We search 13 crystals that contain platinum for a crystal with a formation energy of −0.501 eV/atom, accepting deviations up to 0.030 eV/atom. Each candidate is calculated separately with PBEsol in VASP.

The starting point is the volume per atom of the candidates, taken from earlier calculations and given in the following table.

```
candidate	structure	volume per atom (Å³)
Hf3PtSi4	Pm	16.4
AlCu2Pt	R-3m	13.3
AlPtW6	Pm-3	15.4
Ta3Nb3GaPt	R3	16.9
MnNi5PdPt	Pmmm	11.9
FeCoPt2	Pmmm	13.2
Mg3Pt2	P6_3/mmc	19.7
ScNi4Pt	Cmmm	13.2
PtMoS4	Imma	19.5
Cu2PtRh	I-4m2	13.0
ZnAlPdPt5	I2_12_12_1	14.5
Hf2NiPtSn2	R3m	19.6
NbPtMo2	P4/mmm	15.7
```

The choice of candidate follows a trend seen in earlier results for crystals that contain platinum: where the volume per atom is larger, the formation energy is mostly lower.

1. For Hf3PtSi4, with which the search opens, the result is −0.684 eV/atom.
2. To raise the value toward the target, a crystal with a smaller volume per atom is chosen next: ZnAlPdPt5, at 14.5 Å³, which gives −0.510 eV/atom.

This lies within the tolerance around the target of −0.501 eV/atom, so this crystal is the one sought, found after two runs.